At which share of Mo replaced by Ta does ReMo3Te4S4 (Pm) reach a volume per atom of 20.25 Å³, within 0.03 Å³? We answer this with PBE+D3(BJ) calculations in GPAW. The available settings are 0, 33.3, 66.7 and 100 %, and runs are limited to these.

A first run at 100 % returns 21.48 Å³.

Because the first run already sat at one end of the range and came out too high, the search can only move to one side. With 66.7 %, the result is 20.97 Å³.

The linear estimate from the last two runs is about 20 %. At 33.3 %, the nearest setting available, the result is 20.33 Å³.

Going further in the same direction, 0 % returns 20.26 Å³.

The target of 20.25 Å³ is thus met within the tolerance after four runs.